Calculations with PBE in CP2K are used to find a suitable biaxial strain in the (010) plane for Ni4Si3Ge (Pm). The target is a mean nearest-neighbour distance of 2.300 Å. The tolerance is 0.001 Å. Runs are possible only at the following settings: -3.6, -2.4, -1.2 and 0 %.

The search starts at 0 %. The result is 2.306 Å.

The value so far is too high. Since stretching a crystal usually moves its atoms apart, the next setting is taken from the side this points to. That setting is −2.4 %. It gives 2.295 Å.

The last two results define a straight line. This line meets the target at about −1.3 %. The next run uses the nearest setting, −1.2 %, and gives 2.300 Å.

This value lies within the tolerance. The search is complete after three runs.